Which biaxial strain in the (010) plane gives Cd5SeS4 (Cm) a mean nearest-neighbour distance of 2.5582 Å, within 0.0010 Å? Runs with PET-OMAD-S in UPET 0.3.1 are used to find it. Runs are available only at 0, +1, +2 and +3 %.

The first run, at 0 %, gives 2.5330 Å. The last result was too low. The next setting was chosen on the side indicated by a known effect. That effect is that stretching a crystal usually moves its atoms apart. With +2 %, the value is 2.5501 Å. The last two runs, joined by a straight line, point to about +2.9 %. The next run is at +3 %, the nearest setting. It gives 2.5578 Å. This is within the tolerance of the target, so the search stops.